Calculations with rev-vdW-DF2 in CP2K were made for one candidate after another, to find among 15 crystals of two elements one with a minimum optical phonon frequency of 75 cm⁻¹ within 7 cm⁻¹.

Earlier calculations had already given the volume per atom of every candidate. These values were as follows.

<table>
<tr><th>candidate</th><th>volume per atom (Å³)</th></tr>
<tr><td>NbAs (I4_1md)</td><td>17.90</td></tr>
<tr><td>CdF2 (fluorite)</td><td>13.50</td></tr>
<tr><td>LaPb3 (Cu3Au type)</td><td>31.34</td></tr>
<tr><td>ZrO2 (I4_1/amd)</td><td>14.43</td></tr>
<tr><td>TaN (WC type)</td><td>10.75</td></tr>
<tr><td>SiGe (wurtzite)</td><td>22.06</td></tr>
<tr><td>MoSe2 (P6_3/mmc)</td><td>20.90</td></tr>
<tr><td>NbS2 (P6_3/mmc)</td><td>19.63</td></tr>
<tr><td>TiS2 (CdI2 type)</td><td>18.82</td></tr>
<tr><td>YPt3 (Cu3Au type)</td><td>17.28</td></tr>
<tr><td>YAl3 (Fm-3m)</td><td>20.27</td></tr>
<tr><td>TaSe2 (P6_3/mmc)</td><td>22.54</td></tr>
<tr><td>CuAu (P4/mmm)</td><td>14.77</td></tr>
<tr><td>SiGe7 (P-4m2)</td><td>23.60</td></tr>
<tr><td>NiHg4 (Im-3m)</td><td>23.13</td></tr>
</table>

Since earlier results for crystals of two elements had mostly paired a larger volume per atom with a lower minimum optical phonon frequency, this relation was used to pick the next candidate.

The first candidate, TaSe2, gave a minimum optical phonon frequency of 17 cm⁻¹.

A result that low called for a smaller volume per atom. The next candidate, YAl3, with a volume per atom of 20.27 Å³, gave 143 cm⁻¹.

A straight line through the last two results put the target at a volume per atom of about 21.50 Å³. Of the remaining candidates, SiGe (22.06 Å³) came nearest and gave 70 cm⁻¹.

The result matched the target of 75 cm⁻¹ within the tolerance, so this crystal was the one sought.